# Finding a crystal with a wanted density among crystals that contain gold

The aim is to find, among 13 crystals that contain gold, one with a density of 11.17 g/cm³ (tolerance 0.40 g/cm³). Each candidate is calculated in turn with vdW-DF-C09 in SIESTA.

Listed below is the mean atomic mass of each candidate, already known:

| candidate | structure | mean atomic mass (u) |
|---|---|---|
| InNiAu2 | P4/mmm | 141.86 |
| VAu3 | Cu3Au type | 160.46 |
| K4AgAuSb2 | C2/m | 88.09 |
| Ag9Au5 | P3m1 | 139.69 |
| In8AuPd | C222 | 122.20 |
| LaAuGe | P6_3mc | 136.17 |
| AuI | P4_2/ncm | 161.94 |
| LaAu | CsCl type | 167.94 |
| ScAu4 | I4/m | 166.57 |
| Au2O3 | Fdd2 | 88.39 |
| HfGaAu | P-6m2 | 148.39 |
| InAu2Pd | P4/mmm | 153.79 |
| K4AgAuSbAs | Cm | 82.24 |

Earlier results show that, for crystals that contain gold, the density is mostly higher when the mean atomic mass is higher. This guides which candidate comes next. We start with AuI, which gives 8.83 g/cm³. Too low. Next is LaAu, with the higher mean atomic mass of 167.94 u, giving 11.17 g/cm³. The target, 11.17 g/cm³, is met within tolerance, so the search ends with this crystal after two runs.